The biaxial strain in the (001) plane required for a given density of HfSnTe2Se2 (Pm)

The aim is to establish the biaxial strain in the (001) plane for which the density of HfSnTe2Se2 (Pm) lies within 0.010 g/cm³ of 6.757 g/cm³. To this end, runs at several settings were made with r2SCAN+D3(BJ) in VASP 6.6.1. It should be understood that results can be obtained solely at -3, -2, -1 and 0 %.

The initial run is made at 0 %. It gives 6.677 g/cm³.

The value obtained so far is too low. Since stretching a crystal usually lowers its density, the next run is made at -1 %, which gives 6.758 g/cm³.

It agrees with the target of 6.757 g/cm³ within the tolerance, which concludes the search.